The task is to find the biaxial strain in the (10-10) plane at which ZrMoN2 (R-3m) has a strain normal to the plane of -1.60 %, allowing a deviation of 0.20 %. To do so, we perform calculations with PBE in VASP. The available settings are limited to -1.5, -0.75, +0.75 and +1.5 %, and the answer must be sought among these.

A first calculation is made at -1.5 %. The result is 1.85 %.
Our result is too high, and we use what is known to decide the next step. As a crystal that is stretched in a plane usually gets thinner across it, the appropriate setting is +0.75 %. With it we obtain -0.82 %.
If we draw a straight line through the last two runs, it meets the target at roughly +1.41 %. We therefore take the nearest available setting, +1.5 %, and obtain -1.66 %.
This is within the tolerance of the target, so the search ends here after three runs.